### The formation energy across crystals of space group P3m1 that contain chlorine and the search for a desired value

Among 13 crystals of space group P3m1 that contain chlorine, we seek one whose formation energy is -1.10 eV/atom within 0.06 eV/atom, calculating candidates one by one with PET-OMat-S in UPET 0.3.1.

Earlier calculations give the mean nearest-neighbour distance of each candidate, as listed in the table below.

```
candidate   mean nearest-neighbour distance (Å)
Na2CuBr2Cl                                 2.78
Cs3SbAsCl9                                 2.80
Cd2PCl                                     2.57
Mg2SbCl                                    2.63
CuAuCl2                                    2.30
CuAu2Br2Cl                                 2.73
Fe2NCl                                     1.98
Ag2BrCl                                    2.66
Cs3BiSbCl9                                 2.89
Cd2AsCl                                    2.65
LiAuCl2                                    2.38
Li2CuBr2Cl                                 2.59
Co2NCl                                     1.94
```

Among crystals of space group P3m1 that contain chlorine, a larger mean nearest-neighbour distance has generally gone together with a lower formation energy in earlier results. The search makes use of this.

The first candidate is CuAu2Br2Cl, whose formation energy comes out at -0.03 eV/atom. To lower the result, a candidate with a larger mean nearest-neighbour distance is needed, and Cs3BiSbCl9 (2.89 Å) is calculated next, giving -1.65 eV/atom. A linear estimate places the target at a mean nearest-neighbour distance of about 2.84 Å, and the remaining candidate nearest to it is Cs3SbAsCl9, whose mean nearest-neighbour distance is 2.80 Å. Its result is -1.57 eV/atom. To raise the result, a candidate with a smaller mean nearest-neighbour distance is needed, and Na2CuBr2Cl (2.78 Å) is calculated next, giving -1.23 eV/atom. No crystal meeting the target of -1.10 eV/atom was found. On the basis of the results and of the rule by which candidates were chosen, its mean nearest-neighbour distance ought to lie between 2.73 Å and 2.78 Å. None of the untried candidates falls there, and the closest result, that of Na2CuBr2Cl, was -1.23 eV/atom.